Among 11 crystals that contain tantalum, a crystal with a formation energy of -0.279 eV/atom, within 0.050 eV/atom, is sought. Candidates are calculated one after the other with PBEsol in the unnamed code. Values of mean nearest-neighbour distance from earlier calculations are given below for each candidate.

```
candidate       structure  mean nearest-neighbour distance (Å)
Ta5NbC3              P31m                               2.1748
Ta2Mo3             I4/mmm                               2.7299
Ta2AgSb3            P-4m2                               2.8259
TaVC2              P4/mmm                               2.1485
Ta5Cr5N12            P321                               2.0355
TiTaNb2              P4mm                               2.8127
ZrTaVN3               P-6                               2.0947
TiTaWC              P-6m2                               2.3043
TaMo3C4             Pm-3m                               2.1802
TaBe2         cubic Laves                               2.4201
Sr5Ta2Nb2O15        P-3m1                               2.0495
```

The selection is guided by a trend seen in earlier results for crystals that contain tantalum: where the mean nearest-neighbour distance is larger, the formation energy is mostly higher as well. A first calculation was made for Ta2Mo3, giving -0.187 eV/atom. Since the result was too high, TaBe2 was chosen next for its smaller mean nearest-neighbour distance of 2.4201 Å. A value of -0.186 eV/atom was obtained. Contrary to the rule of thumb, TaBe2 gave a value further from the target, which shows that the mean nearest-neighbour distance does not decide the matter alone. The search was then continued. Since the result was too high, TiTaWC was chosen next for its smaller mean nearest-neighbour distance of 2.3043 Å. A value of -0.287 eV/atom was obtained. The target of -0.279 eV/atom is met by this crystal, so the search is ended here.